## A search among crystals that contain boron for a prescribed band gap

Objective: one of 14 crystals that contain boron with a band gap of 1.965 eV, to within 0.100 eV. Method: LDA in CP2K, one candidate per run.

From earlier calculations, the candidates have the following formation energies:

```
candidate  structure  formation energy (eV/atom)
Al2BP3          P3m1                     -0.3313
B2PN            C2/m                     -0.3823
ScBN2            R3m                     -1.0596
AlBBiAs         P3m1                      0.3066
LaB6           Pm-3m                     -0.5427
In2B2AsN3      P-6m2                      0.4787
GaB3P2N2       P-6m2                      0.0325
AlBN2          P-3m1                     -0.7401
BPO4             I-4                     -2.5740
AlB2Sb3        P-6m2                      0.5448
MnBN2          P-6m2                     -0.2823
BSb           P4/nmm                      0.9316
Al2InBAs4         Pm                     -0.1646
Sc2BN3          P3m1                     -1.2795
```

Earlier results for crystals that contain boron show that a higher formation energy mostly accompanies a smaller band gap. This trend guides the choice of candidates.

Starting with BPO4, the band gap is 7.730 eV.

This is above the target, so the next candidate has a higher formation energy: Al2InBAs4, with a formation energy of -0.1646 eV/atom. It gives 0.525 eV.

A straight line through the last two results places the target at a formation energy of about -0.6461 eV/atom. The closest remaining candidate is AlBN2 (-0.7401 eV/atom), which gives 1.964 eV.

This crystal is therefore identified as the one sought, and no further candidates are examined.